At which pressure does AuSn (NiAs type) reach an elastic constant C11 of 113.66 GPa, within 0.60 GPa? We settle this with PBEsol calculations done in VASP. The setup allows runs at 0, 0.5, 1, 1.5 and 2 GPa only, and nothing in between.

The search begins at 0 GPa, with a result of 110.80 GPa.

The first run already used the setting at the end of the range, and its value came out too low. Only settings on one side remain, so the next run used 0.5 GPa, which gave 113.62 GPa.

The value is within the tolerance, and we stopped the search at this point, after two runs in total.